Which number of layers brings the band gap of BiTeCl (P6_3mc) to 0.245 eV, within 0.090 eV, can be answered with PBE+D3(BJ) calculations in GPAW 26.7.0, and that is what was done here. Only 1, 2, 3 and 4 layers are available as settings for the runs.

The first run, at 1 layer, gives 1.857 eV.
The first run used the setting at the very end of the range, and its result was too high, so the search continued with the settings on the only side left, beginning with 2 layers. It gave 1.062 eV.
Continuing in the same direction to 3 layers, since the previous step did not go far enough, gives 0.281 eV.
That meets the target within the tolerance, so we can stop here.